Screening crystals that contain gallium by their minimum direct gap

We search among 11 crystals that contain gallium for one whose minimum direct gap equals 1.9 eV to within 0.1 eV. Each candidate is calculated in turn, using vdW-DF2 in SIESTA. Before these calculations, the crystal structures had been relaxed with a different method, namely PBEsol.

The mean atomic mass is already known for every candidate, and the table below lists it.

```
candidate     structure  mean atomic mass (u)
GaInN2               Cm                 53.14
Al2GaAs3           Imm2                 58.08
AlGaO3             C2/m                 28.94
GaP         zinc blende                 50.35
Sc2AlGa3N6         P3m1                 34.18
Al2Ga2InP5          R3m                 46.31
YSc2Ga3N6            C2                 39.34
Al2GaBP4           P3m1                 32.30
AlGaInN3           P3m1                 42.26
GaAlN2             P3m1                 31.18
GaInN2           P6_3mc                 53.14
```

In earlier results for crystals that contain gallium, a higher mean atomic mass has mostly been accompanied by a smaller minimum direct gap. We use this trend to decide which of the candidates to examine.

Taking GaInN2 (P6_3mc) first, we obtain 0.3 eV. Because the last value is too low, the next candidate should have a lower mean atomic mass. YSc2Ga3N6, at 39.34 u, is chosen and yields 1.7 eV. A straight line through the last two results puts the target at a mean atomic mass of about 37.37 u. Of the candidates left, Sc2AlGa3N6 comes nearest, at 34.18 u, and it gives 1.9 eV. This is within the tolerance around the target of 1.9 eV, so the crystal sought has been found.